# Search for the pressure that sets the lattice parameter c of Ba2ZrTiO6 (P4/mmm)

This section searches for the pressure that gives Ba2ZrTiO6 (P4/mmm) a lattice parameter c of 7.8601 Å, with a tolerance of 0.0100 Å. All runs use LDA, as implemented in VASP 6.6.1. Calculations are available only at 0, 4, 8 and 16 GPa.

A first calculation at 0 GPa gives 8.0593 Å. It is known that pressure usually shortens the lattice parameters. With the value so far too high, the search moves to 4 GPa, which yields 8.0039 Å. A linear estimate from the last two runs places the target near 14.4 GPa. The closest setting that can be run is 16 GPa, and it gives 7.8643 Å. The target value 7.8601 Å is reached within the tolerance, which ends the search.